To find the biaxial strain in the (001) plane that gives GeO2 (rutile) a minimum direct gap of 1.122 eV (within 0.006 eV), I ran GPAW with RPBE at several settings. I didn't relax the structures with the method used here. They had been relaxed with PBE beforehand. Keep in mind that the settings are limited to 0, +0.8, +1.6 and +2.4 %.

The first run, at +0.8 %, gave 1.189 eV. That is too high. One run doesn't tell which way to go, so I ran a second one at +2.4 %. It gave 1.124 eV. This lies within the tolerance of the target. The search took two runs.